There are 12 films with (100) faces to choose from, and the aim is an ionisation energy of 7.38 eV, within 0.10 eV. Each candidate's ionisation energy is computed separately at the PBEsol level in the unnamed plane-wave code. Earlier calculations give the mean nearest-neighbour distance of each candidate, as listed in the table below.

| candidate | crystal structure | film | mean nearest-neighbour distance (Å) |
|---|---|---|---|
| Sr2ZrTiO6(100) | I4/m | 5.6 Å | 2.002 |
| ScZrTaO6(100) | P4_2nm | 7.2 Å | 1.954 |
| Ga5Sb3As2(100) | Imm2 | 8.4 Å | 2.518 |
| Mg2InCuS4(100) | I-42m | 11.2 Å | 2.360 |
| Sc2GaN3(100) | Cmc2_1 | 10.7 Å | 2.004 |
| Ag2S3(100) | Fdd2 | 12.0 Å | 2.214 |
| AlIn2Cu3O6(100) | C2/m | 5.1 Å | 1.893 |
| PbClF(100) | P4/nmm | 8.1 Å | 2.517 |
| SnSiO4(100) | I-4 | 13.1 Å | 1.689 |
| Li3SbO4(100) | I4/mmm | 6.2 Å | 1.983 |
| Ba2SnPbO6(100) | – | 9 Å, O at the surface | 2.156 |
| Al2InAs2P(100) | I-4m2 | 8.1 Å | 2.431 |

The choice is guided by earlier results for films with (100) faces, in which the ionisation energy is mostly lower where the mean nearest-neighbour distance is larger.

The calculation for Mg2InCuS4(100), the first candidate, yields 5.02 eV. Being too low, the result points towards a smaller mean nearest-neighbour distance. The choice falls on AlIn2Cu3O6(100) (1.893 Å), which gives 5.52 eV. This is too low, so a crystal with a smaller mean nearest-neighbour distance is taken next: SnSiO4(100), whose mean nearest-neighbour distance is 1.689 Å. It gives 8.06 eV. The results so far, read alongside the rule that has steered the search, suggest that the desired crystal should have a mean nearest-neighbour distance between 1.689 Å and 1.893 Å. No untried candidate lies in this interval, so the search ends here after three runs, the closest result having been 8.06 eV, for SnSiO4(100).